Finding the biaxial strain in the (0001) plane that gives SrCaNCl (R3m) the mean nearest-neighbour distance I want

To find the biaxial strain in the (0001) plane at which SrCaNCl (R3m) has a mean nearest-neighbour distance of 2.6342 Å (within 0.0020 Å), I ran a series of PET-OMAD-S calculations with UPET. The calculations can only be done at 0, +1.2, +2.4 and +3.6 %, not at values in between.

At +1.2 %, the first result is 2.6187 Å. At this point the result is too low. We know that stretching a crystal usually moves its atoms apart, so the search moves to +2.4 %, and that run gives 2.6343 Å. That is within the tolerance of the target, so the search stops here.